The task is to find, among 8 crystals that contain titanium, one whose formation energy is -3.1960 eV/atom within 0.1000 eV/atom. Candidates are calculated one by one with r2SCAN, using GPAW 26.7.0.

Each candidate has a mean nearest-neighbour distance known from earlier calculations. These values appear in the following table.

<table>
<tr><th>candidate</th><th>structure</th><th>mean nearest-neighbour distance (Å)</th></tr>
<tr><td>Zr2TiPtSi4</td><td>Pm</td><td>2.511</td></tr>
<tr><td>TiSi</td><td>Cmmm</td><td>2.631</td></tr>
<tr><td>TiTaCoRu</td><td>P4mm</td><td>2.646</td></tr>
<tr><td>HfTi3Si4</td><td>Pmmm</td><td>2.641</td></tr>
<tr><td>Ti4AlAsC2</td><td>P-6m2</td><td>2.288</td></tr>
<tr><td>TiTaSi4</td><td>F222</td><td>2.538</td></tr>
<tr><td>CaTiO3</td><td>Imma</td><td>2.030</td></tr>
<tr><td>Rb4TiSe4</td><td>P-43m</td><td>2.873</td></tr>
</table>

Among crystals that contain titanium, a larger mean nearest-neighbour distance has mostly gone together with a higher formation energy in earlier results, and the search makes use of this.

The first candidate is TiSi, whose formation energy comes out at -0.5305 eV/atom. This is too high, so a crystal with a smaller mean nearest-neighbour distance comes next: CaTiO3, with 2.030 Å. It gives -3.4143 eV/atom. This is too low, so a crystal with a larger mean nearest-neighbour distance comes next: Ti4AlAsC2, with 2.288 Å. It gives -0.9098 eV/atom. No further candidate remains whose mean nearest-neighbour distance lies between 2.030 Å and 2.288 Å, the range in which the results so far and the rule of the search locate a crystal with -3.1960 eV/atom. The best approach to it was made by CaTiO3, at -3.4143 eV/atom, and the search is concluded.